This search looks for a crystal with a minimum direct gap of 1.57 eV, within 0.09 eV, among 9 crystals of space group P-4m2 that contain selenium. Each candidate in turn gets a GLLB-SC calculation in GPAW 26.7.0. Before these calculations, we relax all crystal structures with PBEsol.

The following table gives the mean atomic mass of the candidates, known before the search.

| candidate | mean atomic mass (u) |
|---|---|
| MgZnSe2 | 62 |
| ZrHfSe4 | 98 |
| Cd2SeS | 84 |
| ZnCd2HgSe4 | 101 |
| Cd2TeSe | 108 |
| MgCdSe2 | 74 |
| Mg2TeSe | 64 |
| Zn2SeS | 60 |
| MgHgSe2 | 96 |

For crystals of space group P-4m2 that contain selenium, earlier results indicate that the mean atomic mass and the minimum direct gap mostly move in opposite directions. The search therefore picks candidates by their mean atomic mass.

A calculation on MgZnSe2 opens the search and returns 3.34 eV. The result lies above the target. We move to a higher mean atomic mass and take MgHgSe2 (96 u), which yields 1.60 eV. This crystal is the one the search looks for, so the search ends here.